## Finding the biaxial strain in the (0001) plane that gives Ti5Ge3 (P6_3/mcm) a chosen strain normal to the plane

Our task is to find the biaxial strain in the (0001) plane for which the strain normal to the plane of Ti5Ge3 (P6_3/mcm) comes to -0.74 %, allowing a deviation of 0.08 %. The calculations are done with PBEsol in GPAW. Only a fixed set of settings is available for the runs, namely -2, -1, +1 and +2 %.

To start, we try -1 %, which gives 0.42 %. The result so far is too high. Since a crystal that is stretched in a plane usually gets thinner across it, the next setting should lie on the side that corrects this, so we ran +2 %, which gave -0.74 %. This result meets the target within the tolerance, so we stopped the search at this point.